### Searching films that contain indium for a target electron affinity

We searched 9 films that contain indium for an electron affinity of 3.137 eV within 0.060 eV, calculating one candidate at a time with HSE06 in the unnamed code. Relaxation of the structures was done earlier with PBEsol. Each candidate's band gap, from earlier calculations:

\begin{tabular}{lrrr}
\hline
candidate & crystal structure & film & band gap (eV) \\
\hline
ScZnInO4(11-20) & R3m & 8.5 Å & 3.437 \\
AlIn4Sb2P3(010) & Cm & 8.5 Å & 1.682 \\
Li2ScInO4(100) & I-4m2 & 10.6 Å & 3.970 \\
ScInN2(10-10) & R-3m & 3.8 Å & 1.240 \\
AlInSbAs(11-20) & P3m1 & 6.5 Å & 1.242 \\
In2PN(110) & Pmc2\_1 & 16.6 Å & 1.035 \\
Sc3GaIn2N6(010) & C2/m & 9.6 Å & 1.638 \\
GaIn3AsN3(11-20) & P3m1 & 5.4 Å & 0.639 \\
In2AsP(11-20) & R3m & 10.6 Å & 1.531 \\
\hline
\end{tabular}

Earlier results for films that contain indium show that those with a larger band gap mostly have a smaller electron affinity, which guides the choice. We start with GaIn3AsN3(11-20), which gives 4.421 eV. Above the target, hence AlIn4Sb2P3(010) next, whose band gap of 1.682 eV is larger. Result: 3.729 eV. Since the value is too high, we pick ScZnInO4(11-20) with its larger band gap (3.437 eV) and obtain 2.870 eV. The search ends without a match. The results so far and the search rule put the wanted band gap between 1.682 eV and 3.437 eV, and no untried candidate falls in that range. The closest result was that of ScZnInO4(11-20), at 2.870 eV.